Among 11 crystals of space group C2/m, we seek one whose formation energy is -0.70 eV/atom, to within 0.09 eV/atom. Each candidate is calculated in turn with LDA, using VASP 6.6.1.

For all candidates, the mean atomic mass is known in advance. The values are as follows.

| candidate | mean atomic mass (u) |
|---|---|
| FeCoNi2 | 58 |
| TiO | 32 |
| SiGeSn2O8 | 39 |
| Li5AuCl6 | 37 |
| Ir5Ru | 177 |
| GeSnSeS3 | 61 |
| Zr6CN5 | 52 |
| Hf4ZnPt | 162 |
| Ta3Nb2C5 | 79 |
| Sc2InN3 | 41 |
| Ni2PdPtO4 | 60 |

Among crystals of space group C2/m, a higher mean atomic mass has mostly gone together with a higher formation energy in earlier results. We use this tendency to choose among the candidates.

We begin with Ir5Ru, for which the calculation gives -0.02 eV/atom.

This is too high, so a crystal with a lower mean atomic mass is taken next: Hf4ZnPt, with a mean atomic mass of 162 u. It gives -0.48 eV/atom.

The result exceeds the target. We therefore turn to Ta3Nb2C5, whose mean atomic mass is lower at 79 u, and obtain -0.66 eV/atom.

This meets the requirement, and the search is complete after three runs.